The lattice parameter c of TaSiSnC (Pmm2) was to be brought to 7.359 Å, within 0.003 Å, by choosing the pressure. Each run used PBE in CP2K. Runs were possible only at 0, 2.5, 5, 7.5 and 10 GPa.

At 5 GPa, the first run gave 7.327 Å.

It is known that pressure usually shortens the lattice parameters. Because the current value was too low, 2.5 GPa was chosen next. It gave 7.346 Å.

The last two results, joined by a straight line, pointed to about 0.8 GPa. The nearest setting was 0 GPa, which gave 7.361 Å.

The tolerance was met at this point, and the search for 7.359 Å was complete.

All runs described above are listed below in the order in which they were made.

| pressure (GPa) | c (Å) |
|---|---|
| 5 | 7.327 |
| 2.5 | 7.346 |
| 0 | 7.361 |